For Mn3Co3Pt2 (P4mm), we look for the biaxial strain in the (001) plane that gives an in-plane stress of -2.1 GPa, accepting a deviation of 0.3 GPa. The runs are done with Quantum ESPRESSO 7.5 at the PBE level. No settings other than -2, -1, +1 and +2 % can be used for a run.

We begin with -2 %, which yields -4.3 GPa. Known from physics: more stretching needs more tensile stress. With the current value too low, the search moves to +1 % and obtains 1.4 GPa. From a linear estimate through the two most recent runs, the target should lie at about -0.8 %. The next run is at -1 %, the nearest available setting, and gives -2.0 GPa. With this, the target of -2.1 GPa is met within the tolerance, and the search stops.